**The band gap of MoTeS (R3m) as a function of biaxial strain in the (0001) plane**

The aim is to find the biaxial strain in the (0001) plane that brings the band gap of MoTeS (R3m) to 0.71 eV, to within 0.01 eV. Calculations use HSEsol in VASP. Structural relaxation was done separately, with PBE+D3(BJ). The available settings are -1.2, 0, +1.2 and +2.4 %, and runs are limited to these.

We start at 0 % and obtain 0.75 eV. That is too high, and one run does not show which way to go, so a second run follows at -1.2 %. It gives 0.79 eV. Linearly, the last two runs point to about +1.2 %. Running at +1.2 %, the nearest available, yields 0.72 eV. The target of 0.71 eV is thus met within the tolerance after three runs.

The runs described above are listed below in the order they were made.

```
strain (%)  band gap (eV)
0                    0.75
-1.2                 0.79
1.2                  0.72
```